A search over share of Si replaced by Ge for a target band gap of Li2Si2O5 (Ccc2)

We determine the share of Si replaced by Ge for which the band gap of Li2Si2O5 (Ccc2) equals 7.231 eV within 0.090 eV, and we do so by running HSE06@PBE calculations in GPAW. For the geometry, we rely on a prior relaxation with LDA. Only the settings 0, 25, 50, 75 and 100 % are open to us for calculations.

We start at 75 % and obtain 5.764 eV.
Because the result is too low and one run gives no direction, we add a run at 50 %, which yields 6.252 eV.
Since the last step brings us closer without reaching the target, we go on to 0 %, which gives 7.238 eV.
The result falls within the tolerance, so no further run is needed.
By interpolation between the runs, the value of exactly 7.231 eV corresponds to about 0.4 %.